Looking for the biaxial strain in the (001) plane that gives KSbS2 (C2/c) the wanted minimum direct gap

Goal for KSbS2 (C2/c): find the biaxial strain in the (001) plane at which its minimum direct gap reaches 2.43 eV, within 0.01 eV. We calculate this with HSE06@PBE in GPAW. Structures come from an earlier relaxation with PBE. The available settings are limited to -0.75, 0, +0.75 and +1.5 %, and the answer must be sought among these.

Run 1 at 0 % gives 2.37 eV.

Too low so far. To see which direction helps, a second run at +0.75 %: 2.40 eV.

Going by a linear estimate, about +1.50 %. The nearest setting is +1.5 %, giving 2.43 eV.

That is within the tolerance, so the search stops here after three runs.